The aim is to find which of 9 crystals of four elements has an effective electron mass of 0.593 mₑ, within 0.010 mₑ. The effective electron mass is calculated for one candidate at a time with revPBE+D3(BJ) in VASP 6.6.1. The calculations use geometries relaxed earlier with PBEsol. The following values of the band gap come from earlier calculations on the candidates.

```
candidate          band gap (eV)
Zn2Cd4Se3S3 (Pm)            1.02
Na2MgGeO4 (C2/m)            2.96
SiGe2SnO8 (P1)              3.49
Zn2Cd4Se3S3 (Pc)            1.04
AlGa2InO6 (R3)              2.79
AlGa2InS6 (R3)              1.13
Al2Ga5InP8 (I-4)            1.68
Zn5TeSeS3 (C222)            1.51
Al2GaIn5P8 (Fmm2)           1.42
```

Earlier results for crystals of four elements show that those with a larger band gap mostly have a larger effective electron mass. This guides the choice of the next candidate. The search starts with AlGa2InO6, which gives 0.259 mₑ. Since the value is below the target, a crystal with a larger band gap is chosen next. This is SiGe2SnO8 (3.49 eV), which gives 0.597 mₑ. The value falls inside the tolerance. This is the crystal the search was for.